**Matching a target maximum zone-centre phonon frequency without LO shift within crystals that contain magnesium**

The task is to find, among 12 crystals that contain magnesium, one with a maximum zone-centre phonon frequency without LO shift of 494.1 cm⁻¹ to within 50.0 cm⁻¹. I run r2SCAN in the unnamed code for one candidate after another. For each candidate, the volume per atom from earlier calculations is:

```json
[
  {"candidate": "MgH2 (rutile)", "volume per atom (Å³)": 10.04},
  {"candidate": "MgZn3S4 (P-43m)", "volume per atom (Å³)": 20.32},
  {"candidate": "Mg3Sn2S2 (R-3m)", "volume per atom (Å³)": 22.82},
  {"candidate": "MgScTlAg (F-43m)", "volume per atom (Å³)": 20.57},
  {"candidate": "MgGeO3 (Cmcm)", "volume per atom (Å³)": 9.10},
  {"candidate": "MgZnSe2 (Pmc2_1)", "volume per atom (Å³)": 24.52},
  {"candidate": "MgS2 (P6_3/mmc)", "volume per atom (Å³)": 20.51},
  {"candidate": "LiMg2GaS4 (I-42m)", "volume per atom (Å³)": 21.45},
  {"candidate": "MgHg3Te4 (P-43m)", "volume per atom (Å³)": 35.05},
  {"candidate": "MgZn2HgTe4 (P-4m2)", "volume per atom (Å³)": 31.50},
  {"candidate": "Mg2SnO4 (Imma)", "volume per atom (Å³)": 11.54},
  {"candidate": "CaMgC4 (Cmmm)", "volume per atom (Å³)": 15.12}
]
```

In earlier results for crystals that contain magnesium, the maximum zone-centre phonon frequency without LO shift mostly went down when the volume per atom went up. This guides the search. My first run is for MgH2, and the result is 1517.6 cm⁻¹. That is too high, so I take a crystal with a larger volume per atom next: MgZnSe2, whose volume per atom is 24.52 Å³. It gives 293.6 cm⁻¹. From the last two results, a linear estimate puts the target at a volume per atom of about 22.15 Å³. Among the remaining crystals, Mg3Sn2S2 is closest with 22.82 Å³. It gives 377.5 cm⁻¹. Linear estimate from the last two runs: a volume per atom of about 20.46 Å³. Of those left, MgS2 (20.51 Å³) is nearest and gives 520.2 cm⁻¹. That matches the target of 494.1 cm⁻¹ within the tolerance, and I stop after four runs.